Starting from 10 crystals of three elements, candidates were calculated one by one with PET-OMat-S in UPET 0.3.1 to find one with a mean nearest-neighbour distance of 2.63 Å, within 0.02 Å. The mean atomic mass was available for all candidates before the search and is shown in the following table.

| candidate | structure | mean atomic mass (u) |
|---|---|---|
| CsMnAs | P4/nmm | 88 |
| Co2AgRh | P3m1 | 82 |
| MoSiGe | I4mm | 66 |
| FeCo3Ni | R3m | 58 |
| AlCu12Sn3 | P-6m2 | 72 |
| In4SbAs3 | P3m1 | 101 |
| YScN2 | Cm | 40 |
| Sb3O7F | Cmmm | 45 |
| ZnCd3Se4 | Pc | 90 |
| MnCoPd2 | Pmmm | 82 |

For crystals of three elements, earlier results indicated that the mean nearest-neighbour distance is mostly larger where the mean atomic mass is higher. This was used to pick candidates.

First, YScN2 was calculated, giving 2.31 Å.

Being too low, this pointed to a crystal with a higher mean atomic mass. The choice was MoSiGe, with 66 u, and it gave 2.64 Å.

The value was within the tolerance, so this crystal was taken as the result of the search.